For 11 crystals of space group P4/mmm, the density is computed one by one with PBE using VASP, until a value of 8.45 g/cm³ within 0.30 g/cm³ is found.

The following table gives the mean atomic mass, already known, for every candidate.

| candidate | mean atomic mass (u) |
|---|---|
| Si3As | 40 |
| Sm4TaI | 152 |
| BaHf3H2 | 112 |
| ZrO5 | 29 |
| PtWS4 | 85 |
| PtSe2 | 118 |
| Lu3Hf2F | 150 |
| Al5Cu3 | 41 |
| NbMnN2 | 44 |
| HfW2Te2 | 160 |
| Sn2PbO2 | 95 |

The choice is guided by earlier results for crystals of space group P4/mmm, in which the density is mostly higher where the mean atomic mass is higher.

The search is begun with Lu3Hf2F, for which 10.85 g/cm³ is obtained. As the value lies above the target, BaHf3H2 is selected, having a lower mean atomic mass of 112 u. It gives 9.43 g/cm³. A straight line through the last two results puts the target at a mean atomic mass of about 86 u. Of the remaining candidates, PtWS4 comes nearest (85 u) and gives 8.25 g/cm³. The search is ended here, since this crystal is the one sought. It was found after three runs.